The workflow varies the strain along [001] under uniaxial stress for Hf3TiNb2N6 (C2/m). It stops when the calculated volume per atom is within 0.010 Å³ of 11.109 Å³. All runs use PET-OMat-S in UPET. The available settings are limited to -3, -1.5, 0, +1.5 and +3 %.

A first calculation is made at 0 %. It returns 11.173 Å³. The value so far is too high. Since stretching a crystal usually gives it more volume, the next setting is taken from the side this points to. That setting is -1.5 %. It gives 11.107 Å³. The result is close enough to the target. The search finishes after two runs. An interpolation between the runs puts the exact value of 11.109 Å³ at about -1.45 %.